### Selection of crystals of three elements by minimum direct gap

Among 16 crystals of three elements, one is sought whose minimum direct gap equals 3.40 eV, to within 0.20 eV. Candidates are calculated one after another with G0W0@PBE, using VASP 6.6.1. The atomic positions and cell shapes were taken from earlier relaxations carried out with r2SCAN.

The candidates and their known values of the mean atomic mass are presented in the following table.

\begin{tabular}{lr}
\hline
candidate & mean atomic mass (u) \\
\hline
GeSnO4 (P2/c) & 43 \\
Tl2SiF6 (Fm-3m) & 61 \\
AlBN2 (R3m) & 16 \\
Bi3AsSe3 (R3m) & 134 \\
SnSiO4 (F-43m) & 35 \\
TaBrO2 (P4/mmm) & 73 \\
HfGeO4 (P6\_3mc) & 53 \\
Si2Ge3Sn (Imm2) & 65 \\
BeHgS2 (R3m) & 68 \\
Al2GaSb3 (Imm2) & 81 \\
InAlN2 (P3m1) & 42 \\
CuRhO2 (R-3m) & 50 \\
AlBN2 (P-4m2) & 16 \\
RbSbF6 (R-3) & 40 \\
MgBe2N2 (P-3m1) & 14 \\
TiSi2O6 (C2) & 22 \\
\hline
\end{tabular}

Among crystals of three elements, previous calculations indicate that a higher mean atomic mass generally accompanies a smaller minimum direct gap. The search is directed accordingly.

1. The initial candidate, CuRhO2, gives a value of 1.89 eV.
2. As the result is too low, SnSiO4 is chosen next, its mean atomic mass of 35 u being lower. It produces 6.16 eV.
3. According to a straight line through the two most recent results, the target corresponds to a mean atomic mass of about 45 u. The candidate closest to this value is GeSnO4, with 43 u, and it produces 3.37 eV.

This crystal is therefore the one sought, and the search concludes.